Which of 9 crystals of space group P4/nmm that contain nitrogen has a volume per atom of 9.734 Å³, within 0.200 Å³? We answer this one candidate at a time. Each calculation uses r2SCAN in the unnamed plane-wave code.

Below, each candidate appears with its known mean atomic mass.

```
candidate	mean atomic mass (u)
ZrTaN	95
TaSN	76
TiTaN	81
ZrInN2	59
Ti2CN	30
ScHfN2	63
HfTaN	124
ScTiN2	30
TiTa2N	106
```

For crystals of space group P4/nmm that contain nitrogen, mean atomic masses and volumes per atom mostly rise together in earlier results. So a higher mean atomic mass points to a larger volume per atom. The choice follows this rule.

The first calculation is for ZrTaN. It yields 14.458 Å³. The value is too high. We choose Ti2CN, whose mean atomic mass is lower, at 30 u. It returns 9.800 Å³. This crystal fits. The search is complete after two runs.